Here we search for the biaxial strain in the (0001) plane that gives Al2SbP (R3m) a minimum direct gap of 0.314 eV, with a tolerance of 0.007 eV, by running PBEsol calculations in VASP 6.6.1. Runs are available at -1.2, 0, +1.2 and +2.4 % and at no other settings.

The first run, at 0 %, gives 0.362 eV.

We are above the target, so we need a second point to see the trend. At +1.2 % we get 0.314 eV. That result is close enough to 0.314 eV, and we can stop.